# Required biaxial strain in the (001) plane for a given density of HfNb3O8 (Immm)

This memo records a search for the biaxial strain in the (001) plane at which HfNb3O8 (Immm) reaches a density of 6.560 g/cm³, give or take 0.010 g/cm³. All runs use MACE-MPA-0 in MACE 0.3.16. My runs are limited to -2.4, -1.6, -0.8 and 0 %.

The first run, at -1.6 %, gives 6.668 g/cm³.

The value so far is too high. Since stretching a crystal usually lowers its density, I moved to 0 %, which gave 6.527 g/cm³.

The runs at -1.6 % and 0 % bracket the target. The next run, at -0.8 %, gives 6.595 g/cm³.

The search ends without a match. Between the neighbouring settings -0.8 % and 0 % the result crosses 6.560 g/cm³, but neither run is within tolerance. I record 0 % as the closest, with 6.527 g/cm³, and estimate by straight-line interpolation that 6.560 g/cm³ would be reached at about -0.39 %.

All runs from the steps above appear below in chronological order.

```json
[
  {"strain (%)": -1.6, "density (g/cm³)": 6.668},
  {"strain (%)": 0, "density (g/cm³)": 6.527},
  {"strain (%)": -0.8, "density (g/cm³)": 6.595}
]
```